Finding the pressure at which TiSnS4 (Imma) reaches a target lattice parameter b

We want the pressure at which TiSnS4 (Imma) has a lattice parameter b of 7.196 Å. A tolerance of 0.009 Å is allowed. The runs use PBEsol in GPAW. Only 0, 1, 2, 3 and 4 GPa can be used as settings.

The first run is at 0 GPa. It gives 7.295 Å. The value so far is too high. Since pressure usually shortens the lattice parameters, the next setting is 2 GPa. It gives 7.192 Å. The tolerance is met, and no further run is needed.